One at a time, candidates from 9 crystals that contain vanadium are calculated with PBEsol in the unnamed plane-wave code until one shows a Debye temperature of 430.38 K, within 10.00 K.

The mean atomic mass of each candidate is already known and is listed below.

```
candidate         mean atomic mass (u)
V2WCN2 (P3m1)                    54.29
TaVMoP3 (P-6)                    70.13
HfVSiC (P4/mmm)                  67.38
NbV5CoRh (Pmm2)                  63.68
TiVWSi6 (P2)                     50.13
Nb2VNi (Ama2)                    73.86
VO (Pm-3m)                       33.47
V2AlFe3 (P4/mmm)                 49.40
KBaV2O6 (Fm-3m)                  37.43
```

The choice of candidates rests on earlier results for crystals that contain vanadium: in these, a higher mean atomic mass usually comes with a lower Debye temperature.

1. First, TiVWSi6 is calculated. Its Debye temperature comes out as 687.09 K.
2. Too high a result calls for a higher mean atomic mass. The choice falls on Nb2VNi, whose mean atomic mass is 73.86 u, and it gives 436.51 K.

The value matches 430.38 K within the tolerance, so this is the crystal sought.